Finding a crystal with a given shear modulus among crystals that contain palladium

The task is to find which of 14 crystals that contain palladium has a shear modulus of 76.8 GPa, within 2.0 GPa. For this, the shear modulus of one candidate after another is calculated with PBE, using VASP 6.6.1.

Earlier calculations have provided the formation energy of all candidates. They are collected in the following table.

```
candidate     structure  formation energy (eV/atom)
LaPd2Sn          P4/mmm                       −0.66
Mn6FePd            Pm-3                        0.17
Ni2Pd            I4/mmm                        0.03
ZnPd             P4/mmm                       −0.55
Pd5PtSi3           Amm2                       −0.70
PdIr            WC type                        0.17
ScPd3        Cu3Au type                       −0.84
Al2Pd      antifluorite                       −0.61
NiPd              P-3m1                        0.08
PdPtSi2          Pmc2_1                       −0.60
PdPt             P4/mmm                       −0.03
NiPdGe             Amm2                       −0.39
PdIr3        Cu3Au type                        0.18
PdCu3N            Pm-3m                        0.11
```

Earlier results for crystals that contain palladium show that those with a higher formation energy mostly have a higher shear modulus. This is used to guide the choice of the next candidate. The calculation is first made for LaPd2Sn, giving 17.6 GPa. A higher formation energy should bring the value up, so Mn6FePd is chosen, with 0.17 eV/atom. Its result is 77.4 GPa. With this crystal the target is reached, so no further candidates need to be calculated.